### Searching crystals that contain chlorine for a chosen minimum direct gap

Goal: among 8 crystals that contain chlorine, find one whose minimum direct gap is 1.857 eV within 0.100 eV. Method: G0W0@PBEsol calculations in VASP, one candidate after another. The structures used here are not relaxed with the same method. They were relaxed earlier with rev-vdW-DF2. Below, the candidates are listed together with their mean atomic mass, which is known beforehand.

```
candidate  structure  mean atomic mass (u)
Ga2PCl           R3m                  51.5
PbCl2         P6_3mc                  92.7
BiSCl         P6_3mc                  92.2
In2ICl          Amm2                  98.0
CdCl2           R-3m                  61.1
HgCl2           R-3m                  90.5
BiSeCl        P6_3mc                 107.8
Na2ICl          Amm2                  52.1
```

The choice is guided by earlier results for crystals that contain chlorine. In these, the crystals with a higher mean atomic mass mostly have a smaller minimum direct gap.

1. The first candidate is Na2ICl. Its minimum direct gap comes out as 5.487 eV.
2. The value exceeds the target, so a crystal with a higher mean atomic mass comes next. For In2ICl, with 98.0 u, the result is 1.964 eV.
3. To lower the result, we choose a higher mean atomic mass. The candidate BiSeCl (107.8 u) gives 1.884 eV.

This result is within the tolerance, so this is the crystal being sought.